# Finding the strain along [001] under uniaxial stress that gives Na2Bi2SeS3 (Imm2) the wanted volume per atom

We look for the strain along [001] under uniaxial stress that gives Na2Bi2SeS3 (Imm2) a volume per atom of 23.19 Å³, within 0.03 Å³. Each run is a PET-OMat-S+D3(BJ) calculation in UPET. Only the settings -1.6, -0.8, 0, +0.8 and +1.6 % can be used for the runs.

The first run is at 0 %. It gives 23.50 Å³. The value so far is too high. Since stretching a crystal usually gives it more volume, we move to -0.8 %. It gives 23.33 Å³.

A straight line through the last two runs reaches the target at about -1.46 %. The nearest available setting is -1.6 %. It gives 23.17 Å³. At -1.6 % we get 23.17 Å³. This meets the target of 23.19 Å³. It took three runs.